The question is which pressure brings the mean nearest-neighbour distance of Ga2AsP (R3m) to 2.3549 Å, within 0.0009 Å. Runs with LDA in CP2K are used to find it. The calculations are available only at the following settings: 0, 0.5, 1, 1.5 and 2 GPa.

The initial setting is 0 GPa. It gives 2.3639 Å. It is known that pressure usually brings the atoms closer together. With the current value too high, this fixes the side on which the next setting lies. The run at 1 GPa gave 2.3546 Å. This value is within the tolerance. The search ends after two runs.